This section seeks, among 11 films with (11-20) faces, a crystal whose electron affinity equals 2.914 eV to within 0.060 eV, with each candidate calculated in turn using r2SCAN+D4 as implemented in VASP 6.6.1. Structural relaxation had been performed earlier with PBE, and the resulting crystal structures were used as they were. Previous calculations supply the band gap of all candidates considered here, which are listed in the following table.

```
candidate            crystal structure                    film  band gap (eV)
HgCdSe2(11-20)                    P3m1                   6.6 Å           1.63
LiCl(11-20)                   wurtzite                   5.9 Å           6.60
Ga3Sb2As(11-20)                   P3m1                   8.6 Å           0.90
MgCd2Te3(11-20)                   P3m1                   4.7 Å           2.62
Al4SbAs2P(11-20)                     –  8 Å, Sb at the surface           1.22
LiGaSe2(11-20)                       –  8 Å, Se at the surface           1.72
Si3C(11-20)                       P3m1                   6.8 Å           0.33
Cd5Se2S3(11-20)                   R-3m                   4.0 Å           1.39
Ga2InSb2As(11-20)                 P3m1                   4.4 Å           1.41
Al8BiSbAs4P2(11-20)                  –  8 Å, Bi at the surface           1.17
GaInAsP(11-20)                    P3m1                   6.2 Å           1.31
```

The choice of candidates is guided by earlier results for films with (11-20) faces, in which the electron affinity is mostly smaller where the band gap is larger.

1. The first candidate is Cd5Se2S3(11-20), and its electron affinity is calculated to be 4.207 eV.
2. Since this is too high, a crystal with a larger band gap is taken next: MgCd2Te3(11-20), with a band gap of 2.62 eV, which gives 3.221 eV.
3. The result lies above the target, so the next candidate should have a larger band gap. This is LiCl(11-20), whose band gap is 6.60 eV, and it yields 1.186 eV.

Across the three runs carried out, no crystal met the requirement. The guiding rule and the values already obtained indicate that the desired band gap should lie between 2.62 eV and 6.60 eV, and because none of the untried candidates falls inside these bounds, the search was brought to an end. The nearest value was found for MgCd2Te3(11-20), namely 3.221 eV.